**Finding the biaxial strain in the (0001) plane that gives In3AsP2 (P3m1) a chosen in-plane stress**

We want the biaxial strain in the (0001) plane that brings the in-plane stress of In3AsP2 (P3m1) to -2.324 GPa, to within 0.200 GPa. Calculations with SCAN in VASP are used to find it. In this workflow the setting can take the values -1.5, -0.75, +0.75 and +1.5 % and nothing in between.

At +1.5 %, the first calculation gives 2.124 GPa.

The current value is too high. Since more stretching needs more tensile stress, the next setting has to lie on the side that corrects this, which is -0.75 %. It gives -1.116 GPa.

A straight line through the last two runs reaches the target at about -1.59 %. The nearest setting available is -1.5 %, which gives -2.215 GPa.

This meets the target within the tolerance, and the search is complete after three runs.